The question: at which strain along [100] under uniaxial stress does the transverse strain of Sr2HfO4 (I4/mmm) reach -0.36 %, within 0.04 %? We answer it with PET-OMAD-S calculations in UPET. Only -2, -1, +1 and +2 % can be used as settings.

At +1 %, the first run gives -0.18 %. We try +2 % next, because the value is too high and a crystal that is stretched in one direction usually shrinks across it. The run gives -0.35 %. That is close enough to -0.36 %. We stop here.